The question is which of 9 crystals of space group P1 has a band gap of 4.351 eV, within 0.080 eV. The band gap is calculated for one candidate at a time with PBE0 in VASP. Before these calculations, all structures were relaxed with PBE.

For every candidate, the known mean atomic mass is given in the following table.

| candidate | mean atomic mass (u) |
|---|---|
| HfTiSi2O8 | 34 |
| TaNbSb2O10 | 48 |
| Li2In2SiGe3O12 | 34 |
| Li2Ga2SiGe3O12 | 30 |
| ScAlGa4In2O12 | 39 |
| Al5BN6 | 19 |
| Li2Al2SiGe3O12 | 25 |
| BaSrLi2B6S12 | 31 |
| Al10GaBN12 | 22 |

In earlier results for crystals of space group P1, the band gap is mostly smaller where the mean atomic mass is higher. This is used to choose the next candidate.

1. Starting with HfTiSi2O8, the calculation gives 6.772 eV.
2. The value lies above the target, so the search turns to a higher mean atomic mass and takes TaNbSb2O10, at 48 u. This gives 4.359 eV.

With this result, the crystal sought has been found.